Screening crystals that contain antimony for a chosen mean nearest-neighbour distance

We are looking among 12 crystals that contain antimony for one with a mean nearest-neighbour distance of 2.4421 Å, give or take 0.0200 Å. Each candidate is calculated separately with PET-MAD-S 1.6+D3(BJ) in UPET. The mean atomic mass of each candidate is already known and listed here.

```
candidate       structure  mean atomic mass (u)
Al3Sb2P             I-4m2                 59.24
Al6SbAsP4              Cm                 40.21
BiSb3Te4Se2            Cm                124.26
Bi2Sb2Te2Se3S          Pm                118.57
GaInSbP            Pmc2_1                 84.32
Sb4Te2SeS3             Pm                 91.74
Ga3In3Sb2As2P2       Pmm2                 84.08
SbP5                   Cm                 46.10
Ga3SbAsP             Imm2                 72.80
CaAlSbO            P6_3mc                 51.20
SrSbSe2F           P4/nmm                 77.26
AlIn3SbAsP2          Pmm2                 78.76
```

The choice follows a trend seen for crystals that contain antimony. Earlier results show that a higher mean atomic mass mostly comes with a larger mean nearest-neighbour distance. The first calculation, for Bi2Sb2Te2Se3S, gives a mean nearest-neighbour distance of 2.8464 Å. Too high. We move to a lower mean atomic mass and take Ga3SbAsP, with 72.80 u, which gives 2.4494 Å. This is the crystal we were after, found after two runs.